Using PBEsol in Quantum ESPRESSO 7.5, the biaxial strain in the (001) plane was adjusted from run to run to bring the Poisson's ratio of BaS (rock salt) to 0.269, within 0.001. The available settings are limited to -1, -0.5, 0, +0.5 and +1 %.

Run 1 is at 0 % and gives 0.265.

As the result falls short of the target and one run cannot indicate the way to go, a further calculation is done at +1 %, with a result of 0.255.

The last two runs, joined by a straight line, point to about -0.40 %. Taking the nearest available setting, -0.5 %, gives 0.269.

The result falls within the tolerance, which completes the search.